The task for SnCl4 (P2/c) is to find the biaxial strain in the (001) plane that brings its effective electron mass to 0.70 mₑ, within 0.01 mₑ, using PBE+D3(BJ) calculations in Quantum ESPRESSO 7.5. We can run at -4.5, -3, -1.5 and 0 %, with nothing in between.

Starting point 0 % yields 0.75 mₑ. With the starting run at the edge of the range and its value too high, all remaining candidates lie on one side. Result for -1.5 %: 0.72 mₑ. From the last two runs, a linear estimate gives roughly -2.5 %. The closest setting that can be run is -3 %, and it yields 0.69 mₑ. This meets the tolerance. Search finished.